Among 11 crystals of four elements, a crystal with a formation energy of -0.98 eV/atom, within 0.10 eV/atom, was sought. The formation energy was calculated for one candidate at a time with r2SCAN in the unnamed code.

For each candidate, the mean nearest-neighbour distance is available from earlier calculations and is given in the following table.

| candidate | structure | mean nearest-neighbour distance (Å) |
|---|---|---|
| Ag2SnTe2Se | Cmc2_1 | 2.69 |
| Ti2NbMoN4 | Cmmm | 2.15 |
| LuGaIn2O6 | P-6m2 | 2.06 |
| Ba2CaPb3O9 | P-3m1 | 2.29 |
| BaSrTi2O6 | Fm-3m | 2.14 |
| SrHfGa2O6 | Imm2 | 2.00 |
| Pb4TeSe2S | P3m1 | 2.91 |
| Ti2NbMoN2 | Imm2 | 2.05 |
| AlGa4InAs6 | Cm | 2.46 |
| NbAlPtRu | P4mm | 2.62 |
| CdCu2SiTe4 | I-42m | 2.60 |

Earlier results for crystals of four elements show that those with a larger mean nearest-neighbour distance mostly have a higher formation energy. This trend guided the choice of candidates.

For Ag2SnTe2Se, the first candidate, the calculated formation energy is -0.19 eV/atom. The result is too high. The next candidate, AlGa4InAs6, has a smaller mean nearest-neighbour distance (2.46 Å) and gives -0.47 eV/atom. A straight line through the last two points reaches the target at a mean nearest-neighbour distance of about 2.04 Å. Among the candidates not yet calculated, Ti2NbMoN2 (2.05 Å) is closest and yields -1.02 eV/atom. This crystal is the one sought, and the search ends after three runs.